Calculations with PBE in VASP, one candidate at a time, should find which of 9 films with (11-20) faces that contain fluorine has an ionisation energy of 5.79 eV within 0.20 eV.

The table below lists the band gap of every candidate, taken from earlier calculations.

```
candidate       crystal structure    film  band gap (eV)
Sr2NF(11-20)                 R-3m   7.6 Å            0.6
CsSbF6(11-20)                 R-3  12.2 Å            5.0
RbAsF6(11-20)                 R-3  11.7 Å            4.9
NaBiF4(11-20)                R-3m   6.2 Å            3.8
CsRbF2(11-20)                R-3m   6.3 Å            3.9
Li2HfF6(11-20)              P-31m  10.1 Å            4.8
KCaCO3F(11-20)              P-6m2  10.3 Å            4.0
NaYF4(11-20)                 R-3m   3.9 Å            6.6
CsBiF6(11-20)                 R-3   4.1 Å            3.2
```

Earlier results for films with (11-20) faces that contain fluorine guide the search. In these crystals, the ionisation energy is mostly higher when the band gap is larger.

Starting with CsRbF2(11-20), we find an ionisation energy of 4.96 eV. The value falls short, so the search moves to a larger band gap. Li2HfF6(11-20), at 4.8 eV, returns 7.60 eV. A linear estimate from the last two results points to a band gap near 4.2 eV. The closest remaining candidate is KCaCO3F(11-20) (4.0 eV), which yields 5.69 eV. The crystal thus fulfils the condition, and the search ends after three runs.